Here is our question. Which of 11 crystals with the wurtzite structure has a density of 5.0 g/cm³, within 0.1 g/cm³? We calculate the density for one candidate at a time, using PBEsol in VASP. We already know the mean atomic mass of each candidate. They are shown in the table below.

| candidate | mean atomic mass (u) |
|---|---|
| MgO | 20.2 |
| MgI | 75.6 |
| MoS | 64.0 |
| MgS | 28.2 |
| SnSe | 98.8 |
| MgSe | 51.6 |
| PbO | 111.6 |
| MgTe | 76.0 |
| MnO | 35.5 |
| SrO | 51.8 |
| CsN | 73.5 |

For crystals with the wurtzite structure, a higher mean atomic mass mostly goes with a higher density. Earlier results show this. It helps us pick the next candidate.

1. Our first choice is MgSe. For it we obtain 3.3 g/cm³.
2. This falls short of the target. Next we look for a higher mean atomic mass. We take MgTe, whose mean atomic mass is 76.0 u. It yields 3.8 g/cm³.
3. The value lies below the target. The next candidate should have a higher mean atomic mass. SnSe has 98.8 u, and it gives 5.0 g/cm³.

This crystal fits. The search is over.